A search among films with (110) faces that contain oxygen for a chosen minimum direct gap

Among 12 films with (110) faces that contain oxygen, one was sought whose minimum direct gap came to 4.1 eV, to within 0.1 eV. The candidates were calculated one by one with PBE, using the unnamed code.

The table below lists the mean nearest-neighbour distance of the candidates, taken from earlier calculations.

\begin{tabular}{lrrr}
\hline
candidate & crystal structure & film & mean nearest-neighbour distance (Å) \\
\hline
MgZn2CdO4(110) & Amm2 & 7.7 Å & 1.94 \\
SiGeO4(110) & C222\_1 & 15.2 Å & 1.65 \\
MgO(110) & rock salt & 14.9 Å & 2.08 \\
HfO2(110) & P4\_2/mnm & 10.4 Å & 2.03 \\
Na5La3Lu2O10(110) & – & 8 Å, Lu at the surface & 2.23 \\
NaLaO2(110) & I4\_1/amd & 8.5 Å & 2.30 \\
V2Cd2O7(110) & C2/m & 16.6 Å & 1.81 \\
CaZn2CdO4(110) & – & 9 Å, Ca at the surface & 2.18 \\
MgZn2O3(110) & Cmc2\_1 & 9.7 Å & 1.93 \\
Ba2ZnMoO6(110) & Fm-3m & 5.8 Å & 2.07 \\
HfSnO4(110) & I4\_1/amd & 9.6 Å & 2.00 \\
LuVO4(110) & I4\_1/amd & 5.0 Å & 1.80 \\
\hline
\end{tabular}

The selection was guided by earlier results for films with (110) faces that contain oxygen, in which the minimum direct gap was mostly smaller where the mean nearest-neighbour distance was larger.

A first calculation, for V2Cd2O7(110), gave a minimum direct gap of 2.7 eV. As the value was below the target, SiGeO4(110) was calculated next, having a smaller mean nearest-neighbour distance, 1.65 Å. It gave 4.1 eV. The crystal examined last was accordingly the one being looked for.